### Finding the biaxial strain in the (0001) plane at which CrCuS2 (R3m) reaches a given maximum atomic spin moment

The target is a maximum atomic spin moment of 2.69 μB for CrCuS2 (R3m), within 0.01 μB, and the setting to find is the biaxial strain in the (0001) plane. The runs used LDA in SIESTA. Structure relaxation was done earlier, with PBEsol. We can only run the calculations at -2, -1, 0, +1 and +2 %.

The first run, at 0 %, gives 2.76 μB.

The value lies above the target. To learn which way to go, a second run was made at +1 %, giving 2.78 μB.

That moved away from the target. Going to the other side, at −1 %, gives 2.72 μB.

A linear estimate through the last two runs gives about −2.0 %. −2 % is the nearest setting there, with 2.69 μB.

So the setting is −2 %: it gives 2.69 μB, close enough to 2.69 μB.

The table lists every run from the steps above, in order.

\begin{tabular}{lr}
\hline
strain (\%) & max. spin moment of an atom (μB) \\
\hline
0 & 2.76 \\
1 & 2.78 \\
-1 & 2.72 \\
-2 & 2.69 \\
\hline
\end{tabular}